## Screening crystals that contain arsenic for a target band gap

Which of 13 crystals that contain arsenic reaches a band gap of 1.108 eV, within 0.050 eV? To answer this, the band gap is computed with G0W0@r2SCAN in VASP 6.6.1 for one candidate at a time. A prior relaxation with HSE06 provided the crystal structures on which these calculations are based. Each candidate's mean atomic mass is already known and serves as a guide. The values are listed below.

\begin{tabular}{lr}
\hline
candidate & mean atomic mass (u) \\
\hline
Al3Ga3Sb2As3P (Cm) & 66 \\
Ga4SbAs3 (Cmc2\_1) & 78 \\
Sc2AlGa4InAs8 (Pm) & 69 \\
Ga4SbAs3 (P6\_3mc) & 78 \\
Mg2AsP7 (P1) & 34 \\
MgAl4As4Se (R3m) & 51 \\
GaInAsP (Pmm2) & 73 \\
AlInSbAs (P3m1) & 85 \\
Al2AsP (P-4m2) & 40 \\
CaAl4As4Se (R3m) & 53 \\
MgAs2P2 (P2\_1/c) & 47 \\
Al4Sb2AsP (Cm) & 57 \\
GaInAsP (P222\_1) & 73 \\
\hline
\end{tabular}

The choice is guided by earlier results for crystals that contain arsenic, where the band gap is mostly smaller when the mean atomic mass is higher.

1. Starting the search, CaAl4As4Se is calculated first and gives 2.209 eV.
2. Since the result lies above the target, a crystal with a higher mean atomic mass is taken next: AlInSbAs, at 85 u, which gives 0.721 eV.
3. The result falls short of the target, so the search moves to GaInAsP (Pmm2), whose mean atomic mass of 73 u is lower. It gives 1.135 eV.

The result matches the target of 1.108 eV within the tolerance, so the search stops with this crystal.